The target is a band gap of 5.026 eV for SiGeO4 (P2_1/c), with a tolerance of 0.005 eV. We vary the strain along [001] under uniaxial stress and compute each setting with HSE06@PBE in GPAW 26.7.0. A relaxation with r2SCAN precedes these calculations and fixes the structures. We restrict the calculations to the settings 0, +0.75, +1.5 and +2.25 %, since the setup admits no others.

The first run, at 0 %, gives 5.101 eV.

The value from the first run is too high. That run used an extreme setting, so the search moves to the one side left open and tries +1.5 %. The result is 5.027 eV. The value falls within the tolerance. We stop the search.